### The strain normal to the plane of GeSnTeSe (R3m) as a function of biaxial strain in the (0001) plane

Calculations with PBEsol in VASP 6.6.1 are used to answer one question: at which biaxial strain in the (0001) plane does GeSnTeSe (R3m) reach a strain normal to the plane of -3.2 %, within 0.3 %? The choice is restricted. Runs are possible at -3, -1.5, +1.5 and +3 %, and not at values in between.

We start at -1.5 %. The result is 1.6 %. Here the result is too high. Since a crystal that is stretched in a plane usually gets thinner across it, we can tell where to look rather than guess. The next run uses +3 %, and it yields -3.1 %. That value is near enough to the target, so we stop after two runs.